Our task is to find the pressure at which GeBi4Te7 (P-3m1) has a minimum direct gap of 0.566 eV, within 0.010 eV. We shall do this by running r2SCAN calculations in GPAW. Note for beginners: the structures were not relaxed with the same method. That step was done beforehand with rev-vdW-DF2. You cannot pick any setting you like, though. A run can be carried out at 0, 1, 2, 3 and 4 GPa only.

At 0 GPa, the first run comes out at 0.616 eV. Our first run sat at one end of the range of settings, and the value it gave was too high. The only way forward is towards the other end, so we try 2 GPa next and obtain 0.464 eV. A linear estimate from the last two runs points to about 0.7 GPa. The nearest setting we can use is 1 GPa, and it gives 0.559 eV. The result is close enough to the target value of 0.566 eV, so no further runs are needed.